Screening crystals of space group Pm-3m for a chosen Debye temperature

The task: find, among 9 crystals of space group Pm-3m, a crystal whose Debye temperature is 202.7 K within 20.0 K. We run PBE in GPAW, one candidate at a time.

Here is the mean atomic mass of every candidate, which we know beforehand.

| candidate | mean atomic mass (u) |
|---|---|
| Sc3AlSi | 37.99 |
| Sc3GaSi | 46.54 |
| Ta4C3N | 96.73 |
| LaB6 | 29.11 |
| Sc3AlGe | 46.90 |
| Mg8SiSn3 | 48.22 |
| CdPb3Se4 | 131.24 |
| Sc3AlC | 34.77 |
| CaPb3Se4 | 122.20 |

For crystals of space group Pm-3m, earlier results point to a pattern: when the mean atomic mass is higher, the Debye temperature is mostly lower. We choose candidates with that in mind. For Mg8SiSn3, the first candidate, the Debye temperature is 333.9 K. Above the target, so a higher mean atomic mass is next: Ta4C3N with 96.73 u. Result: 561.1 K. Ta4C3N broke the pattern and moved away from the target. Mean atomic mass is only a guide, and we continue the search. Since that is too high, we choose CdPb3Se4, with a higher mean atomic mass of 131.24 u, and obtain 198.5 K. The search stops with this crystal, since it is the one we were looking for.